We want to find which of 11 films with (110) faces has an ionisation energy of 4.07 eV, within 0.07 eV. We calculate the ionisation energy for one candidate at a time with SCAN in VASP 6.6.1. The crystal structures come from an earlier relaxation with PBE.

Earlier calculations supply the band gap for all candidates, and I list them here.

| candidate | crystal structure | film | band gap (eV) |
|---|---|---|---|
| SiO2(110) | C222_1 | 13.2 Å | 2.0 |
| PbS(110) | rock salt | 4.2 Å | 2.0 |
| RbKIBr(110) | P4/mmm | 14.1 Å | 4.6 |
| InAs(110) | zinc blende | 6.6 Å | 0.7 |
| SiGe(110) | zinc blende | 11.9 Å, H-capped | 1.3 |
| CdTe(110) | zinc blende | 11.7 Å | 1.5 |
| MgSiN2(110) | I-42d | 9.8 Å | 3.0 |
| LiBiI4(110) | Imma | 12.5 Å | 2.0 |
| NaBr(110) | rock salt | 4.3 Å | 4.7 |
| Mg2Si(110) | – | 11 Å, Mg at the surface | 0.5 |
| BP(110) | zinc blende | 8.0 Å | 0.8 |

Earlier results for films with (110) faces show that those with a larger band gap mostly have a higher ionisation energy. I use this to guide the choice.

For the first candidate, CdTe(110), we obtain 5.48 eV. To bring the result down, we look for a crystal with a smaller band gap. Mg2Si(110), at 0.5 eV, gives 4.09 eV. That is close enough to 4.07 eV, and the search ends with this crystal.